The strain along [0001] under uniaxial stress at which Cd3Te2Se (P3m1) reaches a target mean nearest-neighbour distance

The aim is to find the strain along [0001] under uniaxial stress that brings the mean nearest-neighbour distance of Cd3Te2Se (P3m1) to 2.7024 Å within 0.0010 Å. We calculate this with bond-order in LAMMPS. We compute this quantity only at -3.6, -2.4, -1.2 and 0 %.

A first calculation at 0 % gives 2.7053 Å.

With the current value too high, we turn to −1.2 %, because stretching a crystal usually moves its atoms apart. This run yields 2.7003 Å.

The neighbouring settings −1.2 % and 0 % bracket the target of 2.7024 Å, yet both results lie outside the tolerance. Setting −1.2 % comes closest at 2.7003 Å. Linear interpolation between the two places the target near −0.7 %.